## Setting the lattice parameter a of Ca2PI (R-3m) by varying the pressure

Which pressure gives Ca2PI (R-3m) a lattice parameter a of 4.216 Å, within 0.009 Å? We address this with optB88-vdW calculations in VASP 6.6.1. Calculations are available only at 0, 2, 4 and 8 GPa.

The first run, at 0 GPa, gives 4.282 Å.

The result to date is too high. The next step follows from the fact that pressure usually shortens the lattice parameters. Setting 2 GPa gives 4.222 Å.

With this result inside the tolerance, the search stops.